To find the share of Na replaced by Li that brings the Young's modulus of NaRhO2 (R-3m) to 127 GPa (within 2 GPa), a series of PET-OMAD-S calculations was run in UPET. Only the following settings can be checked: 0, 33.3, 66.7 and 100 %.

Run 1 was made at 33.3 % and gave 156 GPa. That is too high, and one run does not show which way to go. A second run at 66.7 % gives 150 GPa.

Not far enough yet. At 100 %, one step further, the result is 128 GPa. That is within tolerance of the target, so the search stops here.